For ZnCdW2O8 (P2), I searched for the biaxial strain in the (100) plane that sets its minimum direct gap to 5.00 eV, within 0.01 eV, using PBE0 in VASP 6.6.1. Before these calculations, I had relaxed the crystal structures with PBEsol. Only the following settings could be computed: -0.8, 0, +0.8 and +1.6 %.

I started at 0 % and got 5.07 eV.

The value is above the target. With only one point I cannot yet tell the direction, so my second run is at -0.8 %, giving 5.10 eV.

Fitting a straight line to the last two runs points to about +1.87 %. The nearest setting, +1.6 %, gives 5.00 eV.

This falls within the tolerance, and I stopped there.